Among 12 crystals that contain silicon, we look for one whose Debye temperature comes to 472.2 K, with a tolerance of 20.0 K. We compute the Debye temperature candidate by candidate, using PBEsol in GPAW.

The table below lists the volume per atom for each candidate, taken from earlier calculations.

```
candidate          volume per atom (Å³)
BeFeNiSi (F-43m)                   9.65
SiGe (wurtzite)                   21.42
CdSiCS (P3m1)                     15.41
WSiAs (P4/nmm)                    15.24
Cu2HgSiTe3S (Cm)                  25.03
Ru2SiGe (P2_1)                    13.52
YTaSi2O8 (I-4m2)                  11.05
YInSi2O7 (C2)                     12.48
CdAg2SiS4 (I-42m)                 21.58
Li2CdSiS4 (I-42m)                 20.29
SrSi2 (CdI2 type)                 22.86
Si2GeO6 (Cm)                       8.83
```

To choose the next candidate, I rely on earlier results for crystals that contain silicon: those with a larger volume per atom mostly have a lower Debye temperature.

We start with SrSi2, whose Debye temperature comes out at 369.6 K. Since the last value is too low, the next candidate is Li2CdSiS4, with a smaller volume per atom of 20.29 Å³. We obtain 307.6 K. Against the rule of thumb, Li2CdSiS4 takes us further from the target. The volume per atom alone does not decide the outcome, and we go on. To raise the result, we look for a crystal with a smaller volume per atom. WSiAs, at 15.24 Å³, gives 382.8 K. This is below the target, so we pick a crystal with a smaller volume per atom next: YInSi2O7, with a volume per atom of 12.48 Å³. It gives 517.3 K. A linear estimate from the last two results points to a volume per atom of about 13.41 Å³. Ru2SiGe comes closest among those left, with 13.52 Å³, and gives 455.4 K. This matches 472.2 K within the tolerance, so the search ends here after five runs.